### Screening crystals that contain phosphorus for a chosen transverse speed of sound

Let's find a crystal among 15 crystals that contain phosphorus whose transverse speed of sound is 2.1 km/s, within 0.1 km/s. We run SevenNet 0.13.0 with SevenNet-l3i5 on one candidate at a time. Each candidate's mean nearest-neighbour distance is already known from earlier calculations, and the table collects them:

| candidate | structure | mean nearest-neighbour distance (Å) |
|---|---|---|
| CdGeAsP | R3m | 2.4359 |
| TaNbAsP | Imm2 | 2.5691 |
| B4AsP3 | Amm2 | 1.9794 |
| Al2AsP | R-3m | 2.5545 |
| BaFe2AsP | I4mm | 2.4629 |
| Lu3In2P5 | C2/m | 2.7507 |
| SrCa2P2 | P-3m1 | 2.9296 |
| YPO4 | I4_1/amd | 1.6857 |
| Al4AsP3 | Amm2 | 2.3898 |
| Al2Ga4PN5 | P1 | 1.9612 |
| Al4In4Sb3AsP4 | Cm | 2.5033 |
| InP | rock salt | 2.7703 |
| Zn2PCl | P-6m2 | 2.4541 |
| GdP | rock salt | 2.8638 |
| Al8AsP7 | P3m1 | 2.3843 |

Among crystals that contain phosphorus, earlier results show that a larger mean nearest-neighbour distance mostly comes with a lower transverse speed of sound. This guides which candidate we try next.

1. First up is Al2Ga4PN5, with a transverse speed of sound of 3.8 km/s.
2. Too high. Lu3In2P5, whose mean nearest-neighbour distance is 2.7507 Å, is larger in mean nearest-neighbour distance and gives 2.1 km/s.

This result is close enough to 2.1 km/s, which makes it the crystal we were after.